**Which of the crystals that contain magnesium meets a target Young's modulus**

Among 13 crystals that contain magnesium, which one reaches a Young's modulus of 158 GPa, within 8 GPa? Calculations with SevenNet-0+D3(BJ) in SevenNet go through them one at a time. The table below shows each candidate's formation energy, as found in earlier calculations.

| candidate | formation energy (eV/atom) |
|---|---|
| MgZnAl4O8 (F-43m) | -2.9147 |
| Mg4Zr2SiSnN8 (P1) | -1.0968 |
| MgNb2O6 (P2/c) | -2.6196 |
| MgHgTe2 (P3m1) | -0.4481 |
| MgCdHg2Te4 (Pm) | -0.3393 |
| Mg4ZnCdO6 (P-3m1) | -2.3062 |
| Mg4Si3GeN8 (P1) | -1.1952 |
| MgZnCdO3 (Cm) | -1.7307 |
| Mg2SiGeO6 (R3) | -2.5468 |
| MgZnGa4O8 (F-43m) | -2.0611 |
| MgZnIn4O8 (F-43m) | -1.7943 |
| MgZn6O7 (R3m) | -1.6537 |
| MgGeBr6 (R3) | -1.1443 |

In earlier results for crystals that contain magnesium, a lower Young's modulus mostly came with a higher formation energy, so the formation energy serves as a guide.

For the first candidate, MgZnAl4O8, the calculated Young's modulus is 233 GPa. Too high, so the next pick has a higher formation energy. That is MgZnGa4O8, at -2.0611 eV/atom, and it comes out at 175 GPa. A linear estimate from the last two results points to a formation energy of about -1.8109 eV/atom. The closest remaining candidate is MgZnIn4O8 (-1.7943 eV/atom), which gives 130 GPa. Result: no crystal found. The expected formation energy is somewhere between -2.0611 eV/atom and -1.7943 eV/atom, going by the data so far and the rule used to pick candidates. No untried candidate lies in that interval. For reference, the closest value came from MgZnGa4O8: 175 GPa.